Si3GeSnC3 (Pmm2): determination of the strain along [100] under uniaxial stress that yields a target mean nearest-neighbour distance

The strain along [100] under uniaxial stress at which the mean nearest-neighbour distance of Si3GeSnC3 (Pmm2) equals 2.0298 Å within 0.0008 Å is sought. Calculations are carried out with GFN1-xTB in tblite. Runs are restricted to the settings -3, -1.5, 0, +1.5 and +3 %.

Starting at 0 %, the first result is 2.0228 Å. The value obtained so far is too low. Since stretching a crystal usually moves its atoms apart, the next run is made with +3 %, which gives 2.0313 Å. The runs at 0 % and +3 % lie on either side of the target, so an intermediate setting of +1.5 % is used. This gives 2.0272 Å. No setting meets the tolerance. The target of 2.0298 Å lies between the results for the neighbouring settings +1.5 % and +3 %, but neither result is close enough. The closest is +3 %, with 2.0313 Å. A straight line between the two results reaches the target at about +2.5 %.